Finding the isotropic strain at which BP (zinc blende) reaches a given band gap

We wish to determine the isotropic strain for which BP (zinc blende) has a band gap of 1.05 eV, allowing a tolerance of 0.01 eV. Each trial is a calculation with PBEsol, carried out in the unnamed code. The admissible settings for a run are -2.5, -2, -1.5, 0, +0.5, +2.5 and +3 %. No other values can be treated.

The first run, at +3 %, gives 1.23 eV.
The first run was made at the extreme setting, and the value obtained is too high. Only settings on one side remain, so +0.5 % is taken next. It gives 1.13 eV.
Drawing a straight line through the two most recent points, we expect the target at roughly −1.50 %. The closest setting we can use is −1.5 %. It gives 1.05 eV.
The result therefore meets the target within the tolerance. In total, three runs were needed.